Looking through point defects in crystals that contain mercury to match a required change in volume per atom

This search looked for a crystal among 10 point defects in crystals that contain mercury with a change in volume per atom of 2.713 %, within 0.200 %. The change in volume per atom was computed one candidate at a time, with PBE in the unnamed code. The following table gives the distance to the site's neighbours of the candidates, which had been calculated earlier.

| candidate | crystal structure | defect | mean distance to neighbours (Å) |
|---|---|---|---|
| CdHg2Te2Se | P3m1 | Br-doped, cell of 24 atoms | 3.117 |
| MnHgSe2 | Cm | Cu-doped, cell of 32 atoms | 2.464 |
| HgS | wurtzite | In-doped, cell of 36 atoms | 2.532 |
| CdHg4TeSe4 | Imm2 | Tl-doped, cell of 30 atoms | 2.883 |
| HgTe | P3_221 | Se-doped, cell of 24 atoms | 2.553 |
| Cd3Hg3Te2SeS3 | P31m | Ga-doped, cell of 36 atoms | 2.536 |
| CdHg3Te4 | P-43m | 25% As | 2.632 |
| Cd2Hg2SeS3 | R3m | Sb-doped, cell of 32 atoms | 2.719 |
| HgZnTe2 | P-4m2 | 25% Bi | 2.812 |
| Cd3Hg2Se2S3 | R3m | I-doped, cell of 40 atoms | 3.013 |

Earlier results for point defects in crystals that contain mercury showed that those with a larger distance to the site's neighbours mostly had a larger change in volume per atom, and this was used to guide the choice of candidates. First, Se-doped HgTe was calculated, giving a change in volume per atom of −0.088 %. Because the result was too low, the search turned to a larger distance to the site's neighbours. HgZnTe2 with 25% Bi, with a distance to the site's neighbours of 2.812 Å, gave 1.439 %. The last two results, joined by a straight line, pointed to a distance to the site's neighbours of about 3.028 Å. The next candidate was therefore I-doped Cd3Hg2Se2S3, with 3.013 Å, and it gave 2.812 %. This matched the target of 2.713 %, and the search was stopped.